## Searching films with (11-20) faces that contain phosphorus for a wanted ionisation energy

Among 15 films with (11-20) faces that contain phosphorus, I searched for one with an ionisation energy of 5.418 eV, to within 0.030 eV, calculating candidates one by one with PBEsol in VASP. For reference, here is the band gap of every candidate from earlier calculations.

```
candidate          crystal structure   film  band gap (eV)
AlIn4Sb2P3(11-20)                R3m  6.4 Å          0.372
In2AsP(11-20)                    R3m  8.4 Å          1.054
GaInBP3(11-20)                  P3m1  7.5 Å          0.872
GaAlP2(11-20)                    R3m  9.6 Å          0.892
In4CdP4Se(11-20)                 R3m  8.4 Å          1.207
CdSnP2(11-20)                   P3m1  4.1 Å          1.531
GaInP2(11-20)                   P3m1  4.0 Å          1.844
Al5As4P(11-20)                   R3m  4.0 Å          1.915
CaZn2P2(11-20)                 P-3m1  6.0 Å          0.735
AlGaIn3P5(11-20)                 R3m  8.1 Å          1.291
In2PN(11-20)                    P3m1  9.5 Å          0.319
Ga3As2P(11-20)                  P3m1  7.9 Å          0.968
AlBP2(11-20)                    P3m1  7.0 Å          1.111
Ga4SbAsP2(11-20)                 R3m  8.0 Å          0.871
AlIn2P2N(11-20)                 P3m1  7.7 Å          0.924
```

I rely on a trend seen in earlier results for films with (11-20) faces that contain phosphorus: those with a larger band gap mostly have a higher ionisation energy.

Starting with GaAlP2(11-20), I obtain an ionisation energy of 5.527 eV.

Too high, so I move to a smaller band gap and pick CaZn2P2(11-20) (0.735 eV). The result is 4.286 eV.

Going by a straight line through the last two results, the target lies near a band gap of 0.878 eV. The closest remaining candidate is GaInBP3(11-20), at 0.872 eV, which gives 5.141 eV.

This entry ends the search. Judging by the computed values and the rule I followed, the target crystal would need a band gap from 0.872 eV to 0.892 eV. I could not find an untried candidate within those bounds. Of all results, GaAlP2(11-20)'s 5.527 eV was the closest.